Tuning the volume per atom of MnFe3Pd2Pt2 (P4mm) through the strain along [001] under uniaxial stress

The task is to find the strain along [001] under uniaxial stress at which MnFe3Pd2Pt2 (P4mm) has a volume per atom of 14.100 Å³, within 0.006 Å³. Calculations with PET-OMat-S, run in UPET 0.3.1, provide the answer. The available runs cover -3.6, -2.4, -1.2 and 0 % and nothing in between.

Starting from 0 %, the calculation gives 14.175 Å³. It is known that stretching a crystal usually gives it more volume. With the current value too high, the search moves to -1.2 % and obtains 14.143 Å³. A straight line through the last two runs reaches the target at about -2.8 %. The nearest available setting is -2.4 %, which gives 14.103 Å³. The value meets the target of 14.100 Å³ within the tolerance. The search is complete after three runs.